We search 9 gallium-doped crystals that contain nitrogen for one whose gap between filled and empty levels equals 2.351 eV within 0.090 eV. Each candidate requires a calculation with HSE06, carried out in the unnamed plane-wave code. For each candidate, the change in volume per atom has already been calculated. These values are collected in the following table.

| candidate | crystal structure | defect | change in volume (%) |
|---|---|---|---|
| BN | wurtzite | Ga-doped, cell of 72 atoms | 2.333 |
| MgGeN2 | Pna2_1 | Ga-doped, cell of 32 atoms | 0.881 |
| Y2C3N6 | C2/m | Ga-doped, cell of 33 atoms | 2.216 |
| Mg3BN3 | P6_3/mmc | Ga-doped, cell of 56 atoms | 1.543 |
| Mg2InSbN4 | Pmn2_1 | Ga-doped, cell of 64 atoms | 0.128 |
| Al6C3N2 | R-3m | Ga-doped, cell of 44 atoms | 0.345 |
| CN | Pnnm | Ga-doped, cell of 64 atoms | 3.395 |
| Zn3N2 | Ia-3 | Ga-doped, cell of 40 atoms | 0.830 |
| ZnCN2 | I-42d | Ga-doped, cell of 32 atoms | 0.964 |

Since earlier results for gallium-doped crystals that contain nitrogen show that a larger change in volume per atom mostly comes with a larger gap between filled and empty levels, the candidates are chosen with this in mind.

1. We begin with Ga-doped ZnCN2, which gives 1.875 eV.
2. This is too low, so a crystal with a larger change in volume per atom is chosen next: Ga-doped Mg3BN3, with a change in volume per atom of 1.543 %. It gives 2.349 eV.

With this value the target of 2.351 eV is met within the tolerance, and this crystal is taken as the one sought.